Calculations with GPAW 26.7.0, using r2SCAN, are employed to determine the pressure at which the mean nearest-neighbour distance of HfTaNb2C4 (Cmmm) equals 2.230 Å to within 0.001 Å. Calculations are, however, available only at 0, 1.5, 3 and 4.5 GPa, so the answer must be drawn from these settings alone.

A first calculation at 1.5 GPa produces 2.238 Å. Because pressure usually brings the atoms closer together, a value that is too high indicates which side of the range to explore. The next run, at 3 GPa, yields 2.234 Å. A linear estimate from the last two points places the target near 4.5 GPa, so the next run is at 4.5 GPa, the closest setting available. It gives 2.231 Å. This agrees with the target of 2.230 Å to within the tolerance, and the search ends after three runs.